The task is to find, among 9 crystals of space group Pmm2, a crystal whose formation energy is -2.59 eV/atom within 0.10 eV/atom. Each candidate is computed in turn with PBEsol in GPAW 26.7.0. The candidates, with their known mean atomic mass, are:

\begin{tabular}{lr}
\hline
candidate & mean atomic mass (u) \\
\hline
Zr4SiGe3 & 76 \\
AgIrW2 & 167 \\
CaTi2PbO6 & 44 \\
PdPtS2 & 91 \\
Y3SiGeF & 64 \\
Fe3Co & 57 \\
Ba3Sn4PbO12 & 64 \\
TiTa2NbO8 & 53 \\
FeAg3 & 95 \\
\hline
\end{tabular}

To guide the choice, we use a trend from earlier results for crystals of space group Pmm2: those with a higher mean atomic mass mostly have a higher formation energy. To start, we take CaTi2PbO6, which gives -2.77 eV/atom. To bring the value up, the next candidate has a higher mean atomic mass: TiTa2NbO8 (53 u). It returns -2.62 eV/atom. With this crystal the search ends after two runs.